Let's find which share of Zr replaced by Sc brings the density of states near the Fermi level of ZrB2 (P6/mmm) to 0.18 states/eV per atom, within 0.01 states/eV per atom. The calculations use PBEsol in VASP. Runs exist for 0, 33.3, 66.7 and 100 %. Those are the only settings we can pick from.

The first run, at 100 %, gives 0.29 states/eV per atom.

So the opening run was at the edge of the range, and it gave too high a value. There is no room to go further out, which means every remaining candidate is on one side. We take 33.3 % next and get 0.18 states/eV per atom.

That meets the target of 0.18 states/eV per atom within the tolerance. The search took two runs in total.